At which pressure does the band gap of AlGaIn2S6 (P-6m2) reach 0.24 eV, within 0.01 eV? This question is answered by calculations with PBE in GPAW 26.7.0. The setup permits calculations at 0, 0.5, 1 and 1.5 GPa, and no other values can be chosen.

A first calculation is made at 0 GPa. The result is 0.17 eV.

An extreme setting was tried first. Its result falls short of the target, which leaves settings on one side only. Next: 1 GPa, with 0.24 eV.

With this value the target of 0.24 eV is met within the tolerance, and the search is finished.